### Finding the pressure that gives BaAlGeH (P3m1) a target density

The density of BaAlGeH (P3m1) depends on the pressure. Which pressure gives 4.92 g/cm³, within 0.03 g/cm³? PBE+D3(BJ) calculations in VASP are used to find out. Runs are available only at 0, 2, 4 and 8 GPa.

Run 1 at 0 GPa gives 4.73 g/cm³. The value is too low, and pressure raises the density. So 4 GPa comes next. It gives 5.10 g/cm³. The last two runs, joined by a straight line, point to about 2.1 GPa. The closest available setting is 2 GPa, which gives 4.92 g/cm³. This meets the target of 4.92 g/cm³. No further runs.